The task is to find, among 9 crystals that contain calcium, one with a maximum zone-centre phonon frequency without LO shift of 313.7 cm⁻¹ (within 7.0 cm⁻¹). Candidates are calculated one by one using PBE+D3(BJ) in Quantum ESPRESSO 7.5.

The mean atomic mass of every candidate is already known and listed below.

```
candidate	mean atomic mass (u)
CaBiS2F (P4/nmm)	66.44
CaZnCl4 (P2/m)	41.21
CaBr2 (Pnnm)	66.63
CaBr2 (rutile)	66.63
CaSe (rock salt)	59.52
CaH2O2 (P-3m1)	14.82
CaF2 (fluorite)	26.02
CaSe2 (I4/mmm)	66.01
CaI2 (P6_3mc)	97.96
```

The choice is guided by earlier results for crystals that contain calcium. There, crystals with a higher mean atomic mass mostly had a lower maximum zone-centre phonon frequency without LO shift. First up is CaSe, with a maximum zone-centre phonon frequency without LO shift of 187.0 cm⁻¹. The result is too low. We move to CaZnCl4, whose mean atomic mass is lower at 41.21 u, and get 285.4 cm⁻¹. By a linear estimate, the target needs a mean atomic mass of about 35.94 u. Among the remaining crystals, CaF2 is closest at 26.02 u. Its result is 317.5 cm⁻¹. This is the one. No further candidates are needed.